At which thickness of a film with (111) faces does the mean nearest-neighbour distance of Mg2Sn (antifluorite) reach 2.8881 Å, within 0.0010 Å? Calculations with r2SCAN in VASP 6.6.1 are used to find it. Runs are possible at 3.9, 7.9, 11.8 and 15.7 Å only.

Starting at 7.9 Å gives 2.8730 Å.

The value is too low, and a single point gives no direction. A second run at 11.8 Å gives 2.8774 Å.

The direction was right, but the step was too short. Continuing to 15.7 Å gives 2.8881 Å.

That meets the target of 2.8881 Å. Search complete.